Calculations with PBE+D3(BJ) in VASP are used to locate the biaxial strain in the (0001) plane at which VS2 (CdI2 type) has a density of 3.803 g/cm³, within 0.009 g/cm³. Calculations are available only at 0, +1.2, +2.4 and +3.6 %.

The search starts at 0 %, where the result is 3.992 g/cm³. It is known that stretching a crystal usually lowers its density. Given a result that is too high, the search continued with +1.2 %, which gave 3.925 g/cm³. A straight line through the last two runs reaches the target at about +3.4 %. The nearest available setting is +3.6 %, which gives 3.805 g/cm³. This satisfies the tolerance around the target 3.803 g/cm³, and the search concludes after three runs.